# Finding a crystal with a given band gap among crystals that contain selenium

Among 10 crystals that contain selenium, the one with a band gap of 3.1 eV is to be found, to within 0.1 eV. The candidates are calculated one at a time in GPAW 26.7.0 with LDA. The structures were not relaxed in these calculations. They had already been relaxed with HSE06+D3. Each candidate has a known mean atomic mass, and these values are listed in the following table.

\begin{tabular}{lr}
\hline
candidate & mean atomic mass (u) \\
\hline
Zr3SeS5 (R3) & 57 \\
Bi6Te3Se4S2 (P-1) & 134 \\
AsSe2 (C2) & 78 \\
GeSeS (Pc) & 61 \\
H4SeCN2 (Pmc2\_1) & 15 \\
InSe (R3m) & 97 \\
Bi6Te3Se4S2 (C2/m) & 134 \\
H2SeC10O2F4 (P-1) & 16 \\
Bi6Te3Se4S2 (Cm) & 134 \\
Bi2TeSe2 (R-3m) & 141 \\
\hline
\end{tabular}

The choice of candidates can be guided by earlier results for crystals that contain selenium. In those, the band gap was mostly smaller when the mean atomic mass was higher.

To begin with, the band gap of Bi2TeSe2 is calculated. It is 0.7 eV.

The value is too low. The next candidate is therefore H2SeC10O2F4, whose mean atomic mass of 16 u is lower, and 3.0 eV is found for it.

With this crystal the target is reached, so no further candidates need to be calculated.